Matching a target Young's modulus within crystals that contain oxygen

Our aim is a crystal with a Young's modulus of 157.8 GPa, within 6.0 GPa, among 9 crystals that contain oxygen. We calculate candidates one after the other with SevenNet-0 in SevenNet 0.13.0. The following table collects the formation energy of the candidates from earlier calculations.

```
candidate  structure  formation energy (eV/atom)
SnC2O6            C2                      -1.105
YScAlInO6         R3                      -2.818
Sn3PbO8         Cmmm                      -1.462
YScAl2O6          R3                      -3.282
Sr2TiNbO6     P4/mmm                      -2.987
Zr3GeO8         Pmmm                      -2.848
Sr4Bi2O       I4/mmm                      -1.488
LaLu2AlO6         R3                      -3.360
SiGeSnO6          Cc                      -2.005
```

For crystals that contain oxygen, earlier results show that the Young's modulus mostly falls as the formation energy rises, with a higher formation energy giving a lower Young's modulus. This steers the search.

The first candidate is Sr4Bi2O, and its Young's modulus comes out at 35.4 GPa. The last value lies below the target, so the next candidate needs a lower formation energy. We choose Sr2TiNbO6 (-2.987 eV/atom), which gives 204.6 GPa. The linear estimate through the last two points is a formation energy of -2.572 eV/atom. The nearest candidate still open is YScAlInO6, with -2.818 eV/atom. The result is 157.4 GPa. With this result the crystal matches 157.8 GPa, and the search stops after three runs.